The search varies the biaxial strain in the (001) plane until the mean nearest-neighbour distance of Al7As4P3 (C2) matches 2.391 Å within 0.002 Å, using PBE in VASP. Only the settings -2, -1, 0, +1 and +2 % are available for this search.

The first run, at 0 %, gives 2.414 Å. The current value is too high. It is known that stretching a crystal usually moves its atoms apart. This points the search to -2 %, and the run there gives 2.391 Å. This result is close enough to 2.391 Å, and the search ends after two runs.